We set out to find which of 12 crystals of space group F222 has a formation energy of -0.17 eV/atom, within 0.02 eV/atom, calculating the formation energy with PBE in GPAW 26.7.0 for one candidate at a time.

The table below lists the mean nearest-neighbour distance of the candidates, taken from calculations carried out earlier.

| candidate | mean nearest-neighbour distance (Å) |
|---|---|
| TiVGe4 | 2.611 |
| TiTaGe4 | 2.649 |
| HfWSi4 | 2.554 |
| ZrNbSi4 | 2.610 |
| HfTiSi4 | 2.601 |
| TiWSi4 | 2.519 |
| ScVSi4 | 2.561 |
| TiNbGe4 | 2.650 |
| NbAl4Mo | 2.697 |
| ScVAl2Sb2 | 2.794 |
| HfNiSi2Ge2 | 2.687 |
| TiNbSi4 | 2.552 |

Since earlier work on crystals of space group F222 found that a larger mean nearest-neighbour distance usually accompanies a higher formation energy, the candidates were chosen with this in mind.

The search opened with HfWSi4, which gave -0.35 eV/atom.

That was lower than wanted, so the search continued with TiTaGe4, which has a larger mean nearest-neighbour distance at 2.649 Å. Its result was -0.32 eV/atom.

This is too low, so we turned next to a crystal with a larger mean nearest-neighbour distance, namely NbAl4Mo, whose mean nearest-neighbour distance is 2.697 Å. It gave -0.17 eV/atom.

The search therefore stopped with this crystal as the one being looked for.